## Finding the strain along [1-100] under uniaxial stress that gives Bi4As2Se3 (P-3m1) the wanted transverse strain

At which strain along [1-100] under uniaxial stress does the transverse strain of Bi4As2Se3 (P-3m1) come to 0.5 %, within 0.1 %? We answer this with calculations using r2SCAN+D3(BJ) in VASP 6.6.1. The settings available for the runs were -1.5, -0.75, +0.75 and +1.5 %, and no others.

Starting with -0.75 %, we get 0.2 %. The value so far is too low. Since a crystal that is stretched in one direction usually shrinks across it, the next setting should lie on the side that corrects this, so we try -1.5 %, which gives 0.5 %. The result is within the tolerance, so the search is complete after two runs in total.